### A crystal with a given density among crystals that contain oxygen

Calculations with PBEsol in VASP are run on 9 crystals that contain oxygen, one after the other, until one has a density of 5.52 g/cm³ within 0.10 g/cm³. The mean atomic mass of each candidate is already known. It is listed below.

| candidate | mean atomic mass (u) |
|---|---|
| MgSc2PbO6 (Imm2) | 41.74 |
| Ca2SiO4 (Pnma) | 24.61 |
| Sr2CrO4 (I4/mmm) | 41.60 |
| Zr2SnPbO6 (R3m) | 60.44 |
| YH3O3 (P6_3/m) | 19.99 |
| HfNbW2O8 (Pmmm) | 63.92 |
| LaGa2Ag3O6 (C2/m) | 58.16 |
| CaNb2PbO6 (Amm2) | 52.91 |
| HfNbVMoO8 (P2) | 45.52 |

The choice is guided by earlier results for crystals that contain oxygen. In these, the density is mostly higher where the mean atomic mass is higher. A first calculation on Zr2SnPbO6 gives 6.91 g/cm³. The result exceeds the target. We move to HfNbVMoO8, with a lower mean atomic mass of 45.52 u, and get 5.99 g/cm³. From a straight line through the last two points, the target lies near a mean atomic mass of 37.90 u. We take Sr2CrO4, at 41.60 u, and get 5.46 g/cm³. This crystal is the one that was looked for.